## Finding the crystal among films that contain rubidium with the wanted work function

Which of these 9 films that contain rubidium has a work function of 2.5 eV, within 0.1 eV? We calculate the work function one candidate at a time with PBEsol in GPAW.

For each candidate, the mean nearest-neighbour distance is known from calculations done before. The values are:

| candidate | crystal structure | film | mean nearest-neighbour distance (Å) |
|---|---|---|---|
| CsRb2(110) | – | 8 Å, Rb at the surface | 4.9050 |
| RbMo3Te3(0001) | P6_3/m | 6.9 Å | 2.7850 |
| Rb3AuHg2S3(100) | – | 10 Å, Hg at the surface | 2.7931 |
| Rb2WCl6(111) | Fm-3m | 17.0 Å | 2.5996 |
| Rb2SbCl6(111) | Fm-3m | 11.7 Å | 2.7214 |
| Rb2Pd3Se4(010) | Fddd | 8.3 Å | 2.6398 |
| RbZrFeAs2(100) | I-4m2 | 8.4 Å | 2.6597 |
| Cs5Rb2Y7(10-10) | – | 8 Å, Rb at the surface | 3.4892 |
| RbHfAgTe3(010) | P2_1/m | 6.3 Å | 2.8703 |

In earlier results for films that contain rubidium, those with a larger mean nearest-neighbour distance have tended to show a smaller work function, and we use that to choose the next candidate.

The search opens with Rb2Pd3Se4(010). Its work function is 4.4 eV. The result is above the target, so the next pick has a larger mean nearest-neighbour distance. That is Cs5Rb2Y7(10-10), with 3.4892 Å, and it gives 2.3 eV. To bring the value up to the target, we chose a crystal with a smaller mean nearest-neighbour distance, namely RbHfAgTe3(010) at 2.8703 Å. The result is 4.3 eV. The search ends here without a match. Going by the results so far and the rule that guided the search, the crystal we want should have a mean nearest-neighbour distance between 2.8703 Å and 3.4892 Å, but none of the untried candidates falls in that range. The closest result came from Cs5Rb2Y7(10-10), at 2.3 eV.